Among 14 films that contain calcium, we want the one whose ionisation energy lies within 0.100 eV of 4.392 eV. We calculate the ionisation energy for one candidate at a time with PBEsol, using Quantum ESPRESSO. From earlier calculations, the mean nearest-neighbour distance of each candidate is already known:

```
candidate,crystal structure,film,mean nearest-neighbour distance (Å)
CaMgSi(001),Pnma,12.4 Å,2.77
CaZnTe2(110),–,"9 Å, Zn at the surface",2.82
CaLaAlO4(100),I4mm,9.3 Å,2.03
SrCa3O4(11-20),R-3m,5.2 Å,2.34
CaAlAs(11-20),P3m1,4.0 Å,2.60
SrCaPBr(110),P4/mmm,6.1 Å,2.92
CaLiP(10-10),P-62m,12.0 Å,2.67
CaZnF4(010),Cmmm,3.5 Å,2.09
SrCaPdO3(001),–,"13 Å, Ca at the surface",2.14
KCaCO3F(11-20),P-6m2,12.7 Å,1.76
K3Ca3Se2C3O7F3(11-20),–,"8 Å, Se at the surface",1.82
CaPb2Sb2(0001),–,"8 Å, Pb at the surface",3.09
CaIn2P2(11-20),P6_3/mmc,4.0 Å,2.54
CaCd2P2(11-20),P-3m1,6.4 Å,2.64
```

In earlier results for films that contain calcium, candidates with a larger mean nearest-neighbour distance mostly showed a lower ionisation energy. That trend guides the selection here.

1. We start with SrCaPBr(110). It gives 3.568 eV.
2. Too low. We move to a crystal with a smaller mean nearest-neighbour distance, namely CaCd2P2(11-20) (2.64 Å), which gives 4.491 eV.

That meets the requirement, and this crystal is the one the search was after. The search took two runs.